# Dependence of the density of NaPF6 (Fm-3m) on biaxial strain in the (001) plane

Target: a density of 2.36 g/cm³ ± 0.01 g/cm³ for NaPF6 (Fm-3m). Setting varied: biaxial strain in the (001) plane. Method: r2SCAN in GPAW. Runs are available only at 0, +1.5, +3 and +4.5 %.

We begin at +3 % and obtain 2.23 g/cm³. The result so far is too low. Since stretching a crystal usually lowers its density, the next run uses +1.5 %, which gives 2.29 g/cm³.

A straight line through the last two runs reaches the target at about −0.2 %. The nearest available setting, 0 %, gives 2.36 g/cm³. This is within the tolerance, and the search ends.